Aim: find which of 9 crystals that contain nitrogen reaches a band gap of 5.3 eV, give or take 0.2 eV. Method r2SCAN, program unnamed, one crystal at a time.

From earlier calculations I already have the volume per atom of each candidate:

| candidate | volume per atom (Å³) |
|---|---|
| H7N2F (Pca2_1) | 8.35 |
| ScAl3N4 (Cm) | 11.35 |
| Ga3InN4 (P-4m2) | 12.34 |
| Ge2SiN4 (Pm) | 11.65 |
| AsN (CsCl type) | 11.32 |
| Ta2N (P-31m) | 13.28 |
| GaInN2 (Cm) | 13.39 |
| AlGa2N3 (I4/mmm) | 9.01 |
| ZnSnN2 (R-3m) | 11.19 |

For crystals that contain nitrogen, earlier results suggest that the band gap is mostly smaller where the volume per atom is larger. I pick candidates on that basis. For ZnSnN2, the first candidate, the band gap is 1.2 eV. Too low. I switch to a smaller volume per atom, choosing H7N2F at 8.35 Å³: 5.4 eV. This crystal meets the target of 5.3 eV, and the search is over.